To find which of 9 crystals that contain silicon reaches a band gap of 1.02 eV within 0.20 eV, the candidates are calculated one by one with HSE06@PBE in GPAW 26.7.0. All calculations start from structures relaxed earlier with PBE. The following table gives the known mean atomic mass of every candidate.

| candidate | structure | mean atomic mass (u) |
|---|---|---|
| Si2GeSnO8 | R3m | 31.29 |
| Si3GeO8 | P2/m | 23.74 |
| K2Si2Ge2O7 | P-3m1 | 30.12 |
| Cs3La3Si2I4 | Cc | 114.94 |
| Al2SiO5 | Pnnm | 20.26 |
| Si3GePb4C8 | I-4m2 | 67.61 |
| Mg2SiO4 | I4/mmm | 20.10 |
| SiO2 | P4_32_12 | 20.03 |
| ZnIn2SiO6 | R-3 | 41.91 |

As earlier results for crystals that contain silicon show, those with a higher mean atomic mass tend to have a smaller band gap, which serves as a guide in choosing candidates.

First, Mg2SiO4 is calculated, giving a band gap of 5.27 eV. Next comes Si3GePb4C8, chosen for its higher mean atomic mass of 67.61 u because the last result was too high, and it yields 1.61 eV. To bring the value down, the next candidate is Cs3La3Si2I4, whose mean atomic mass is higher at 114.94 u. The result is 1.06 eV. Here the tolerance is met, and this crystal is the one that was looked for.